# Searching crystals that contain vanadium for a target maximum zone-centre phonon frequency without LO shift

The question here is which of 9 crystals that contain vanadium has a maximum zone-centre phonon frequency without LO shift of 256.00 cm⁻¹, within 10.00 cm⁻¹, with the maximum zone-centre phonon frequency without LO shift calculated for one candidate at a time at the MACE-MPA-0 level in MACE. Each candidate's mean atomic mass, known from the outset, is collected in the table that follows.

```
candidate      structure  mean atomic mass (u)
Ta3V2N5             Amm2                 71.48
Ti2VMn2Zn3          Amm2                 56.59
VSi2B                R3m                 29.48
VCr2WN4             P3m1                 49.35
V6PdPt            P4/mmm                 75.89
Ti3V2Ge3        P6_3/mcm                 57.92
TaVSe5              I4mm                 89.54
V5CN4               R-3m                 32.27
VMoSi       half-Heusler                 58.33
```

Since earlier results for crystals that contain vanadium show that those with a higher mean atomic mass mostly have a lower maximum zone-centre phonon frequency without LO shift, the mean atomic mass of each candidate offered a guide to where its maximum zone-centre phonon frequency without LO shift would lie.

1. The search starts with Ti3V2Ge3, for which the calculation gives 280.03 cm⁻¹.
2. As the result exceeds the target, the search turns to a crystal with a higher mean atomic mass, namely VMoSi (58.33 u), and obtains 258.43 cm⁻¹.

This crystal is therefore the one that was sought, and the search ended there.